## Matching a wanted volume per atom for Zr3TiSi4 (Pm) by adjusting the strain along [010] under uniaxial stress

Target: a volume per atom of 16.52 Å³ for Zr3TiSi4 (Pm), give or take 0.01 Å³. The setting to find is the strain along [010] under uniaxial stress. Calculations are done with PET-OMAD-S in UPET 0.3.1. The available settings are -3, -2, -1 and 0 %. There are no runs at any other setting.

The first run is at 0 % and gives 16.64 Å³. Current value: too high. The physics says that stretching a crystal usually gives it more volume, so the next setting is −1 %, and it yields 16.58 Å³. Draw a straight line through the last two points: it hits the target near −2.0 %. We take −2 %, the closest setting, and get 16.51 Å³. This lies within the tolerance of the target, and the search is done.

Written out in one place, the runs above in the order they were made:

| strain (%) | volume per atom (Å³) |
|---|---|
| 0 | 16.64 |
| −1 | 16.58 |
| −2 | 16.51 |